Among 14 antimony-doped crystals, one with a substitution energy of 1.3 eV is sought. The tolerance is 0.2 eV. Candidates are calculated one after the other with PBEsol in the unnamed plane-wave code. For each candidate, the change in volume per atom is known from previous calculations. The table collects these values.

```
candidate	crystal structure	defect	change in volume (%)
MgZn3Te4	Pmm2	Sb-doped, cell of 32 atoms	2.729
HfNi2Si2	I4/mmm	Sb-doped, cell of 25 atoms	3.259
Cu3PS4	Pmn2_1	Sb-doped, cell of 32 atoms	2.604
HfN	rock salt	Sb-doped, cell of 54 atoms	1.039
Nb2WCN2	Amm2	Sb-doped, cell of 30 atoms	1.595
Bi2TeO2	I4/mmm	Sb-doped, cell of 25 atoms	0.709
TiTaSi4	Amm2	Sb-doped, cell of 30 atoms	2.837
Zr5TaGe4	P4/m	Sb-doped, cell of 30 atoms	1.422
Hf3Si2	P4/mbm	Sb-doped, cell of 30 atoms	1.843
VCo2Sn	Heusler	Sb-doped, cell of 32 atoms	0.072
Si4GeSn2C5	Cm	Sb-doped, cell of 36 atoms	2.781
Si2Ge3Sn	Cm	Sb-doped, cell of 36 atoms	1.158
CuAg5Sn2	Pm	Sb-doped, cell of 32 atoms	0.427
Ta5Si3	I4/mcm	Sb-doped, cell of 32 atoms	1.553
```

Earlier results cover antimony-doped crystals. In them, a higher substitution energy usually accompanies a larger change in volume per atom. That trend guides which candidate comes next.

The search starts with Sb-doped TiTaSi4. The result is 2.3 eV. That is too high. The next candidate has a smaller change in volume per atom. It is Sb-doped MgZn3Te4, with a change in volume per atom of 2.729 %. It gives 2.6 eV. The value for Sb-doped MgZn3Te4 lies further off than before. Other things besides the change in volume per atom matter. The search proceeds. Since the value lies above the target, I choose a crystal with a smaller change in volume per atom. This is Sb-doped Hf3Si2 (1.843 %), which gives 1.2 eV. That is the crystal looked for. No further candidates are needed.